### Finding the pressure that gives LuAl2BiO6 (P4/mmm) a desired volume per atom

We want to find the pressure at which LuAl2BiO6 (P4/mmm) has a volume per atom of 10.041 Å³, to within 0.020 Å³, using PBE calculations in Quantum ESPRESSO. Calculations are available only at the following settings: 0, 2.5, 5, 7.5 and 10 GPa.

The first run, at 0 GPa, gives 10.394 Å³.

With the result too high, we can rely on a simple physical fact: pressure lowers the volume per atom. The setting that this suggests next is 2.5 GPa, and it gives 10.266 Å³.

From a linear estimate based on the last two runs, the target should be reached near 6.9 GPa. The closest setting we can use is 7.5 GPa, and it yields 10.032 Å³.

This is close enough to 10.041 Å³ to end the search, which took three runs in total.